Among 12 crystals of space group Pm-3m that contain bromine, which one reaches a shear modulus of 13.5 GPa, within 0.7 GPa? Calculations with PBEsol in VASP 6.6.1 go through them one at a time.

From previous calculations, the mean nearest-neighbour distance of every candidate is known. The table lists them.

| candidate | mean nearest-neighbour distance (Å) |
|---|---|
| KNa3Br4 | 3.06 |
| Li3BrO | 2.13 |
| K4IBr3 | 3.35 |
| RbK3Br4 | 3.32 |
| K3NaBr4 | 3.22 |
| Rb3NaBr4 | 3.35 |
| Ca3AsBr3 | 2.93 |
| Ag4I3Br | 2.96 |
| KAg3Br4 | 2.93 |
| Rb4Br3F | 3.33 |
| K3LiBr4 | 3.19 |
| Na3AgBr4 | 2.92 |

In earlier results for crystals of space group Pm-3m that contain bromine, a lower shear modulus mostly came with a larger mean nearest-neighbour distance, so the mean nearest-neighbour distance serves as a guide. The search opens with RbK3Br4, and the result is 7.8 GPa. Since the value falls short, we turn to KNa3Br4, with a smaller mean nearest-neighbour distance of 3.06 Å. The result is 10.4 GPa. Too low, so the next pick has a smaller mean nearest-neighbour distance. That is Ag4I3Br, at 2.96 Å, and it comes out at 13.5 GPa. That is a match, which ends the search after three runs.